This record follows a search for the share of O replaced by N that brings the lattice parameter a of Cu2O (Pn-3m) to 4.2230 Å, within 0.0006 Å. All runs used PBEsol in the unnamed code. Keep in mind that runs exist for 0, 6.25, 12.5 and 25 % only.

Starting at 12.5 %, we obtain 4.2168 Å. This value is too low. With only one run we cannot tell in which direction to move, so we try 6.25 % next and get 4.2209 Å. That moved in the right direction but fell short, so we go on to 0 % and get 4.2226 Å. That is close enough to the target of 4.2230 Å, and the search ends after three runs.